### Searching point defects in crystals that contain arsenic for a target change in volume per atom

The question is which of 14 point defects in crystals that contain arsenic has a change in volume per atom of 0.832 %, to within 0.100 %. We answer it with r2SCAN calculations in VASP 6.6.1, one candidate at a time. Earlier calculations report the distance to the site's neighbours of all candidates, and the table below summarises these values.

```
candidate,crystal structure,defect,mean distance to neighbours (Å)
In4AsP3,P-43m,"Se-doped, cell of 32 atoms",2.7322
Ga2In3As3P2,R3m,11.1% Si,2.4632
In4As3P,P-4m2,"Cd-doped, cell of 32 atoms",2.6101
Al5GaAs3N3,P3m1,"Te-doped, cell of 48 atoms",2.5886
B3AsN2,P3m1,"S-doped, cell of 24 atoms",1.9757
GaIn2Sb2As,P3m1,"Se-doped, cell of 24 atoms",2.7269
In4SbAsP2,P-42m,"Te-doped, cell of 32 atoms",2.8936
AlGa3SbAs3,Pm,"Ge-doped, cell of 32 atoms",2.5463
SrPd2As2,I4/mmm,"Sn-doped, cell of 25 atoms",2.6986
BaRh2As2,I4/mmm,"Si-doped, cell of 25 atoms",2.3528
Al3Ga4SbAs6,I-4m2,16.7% C,2.1338
Nb3As,Pm-3n,12.5% Ge,2.8678
In6SbAs5,P3m1,"Ge-doped, cell of 36 atoms",2.6127
Ga3In2Sb4As,Cm,16.7% Ge,2.6400
```

Among point defects in crystals that contain arsenic, a larger distance to the site's neighbours mostly goes with a larger change in volume per atom in earlier results. We use this trend to choose the next candidate.

1. We start with Se-doped GaIn2Sb2As, whose change in volume per atom comes out at -0.467 %.
2. Since the result is too low, the next candidate has a larger distance to the site's neighbours. For Nb3As with 12.5% Ge (2.8678 Å), we obtain 0.172 %.
3. This is too low, so we turn to a crystal with a larger distance to the site's neighbours: Te-doped In4SbAsP2, with 2.8936 Å, gives 0.882 %.

This crystal is the one sought, and the search ends.